Which biaxial strain in the (0001) plane sets the strain normal to the plane of LiTaO3 (R3c) to a given value

Calculations with PBE in VASP 6.6.1 were used to find the biaxial strain in the (0001) plane at which the strain normal to the plane of LiTaO3 (R3c) is 0.6 %, within 0.1 %. There are no runs outside -1, -0.5, +0.5 and +1 %, so intermediate settings cannot be checked.

Starting at +0.5 % gives -0.3 %. Current result: too low. A crystal that is stretched in a plane usually gets thinner across it, so the correction points one way, and -0.5 % is the next run. It gives 0.3 %. A straight line through the last two runs hits the target at about -1.00 %. The nearest available setting is -1 %, which gives 0.6 %. The target was 0.6 %, and this result is within the tolerance, which ends the search.

Each run mentioned above is listed below, in the order it was performed.

| strain (%) | normal strain (%) |
|---|---|
| 0.5 | -0.3 |
| -0.5 | 0.3 |
| -1 | 0.6 |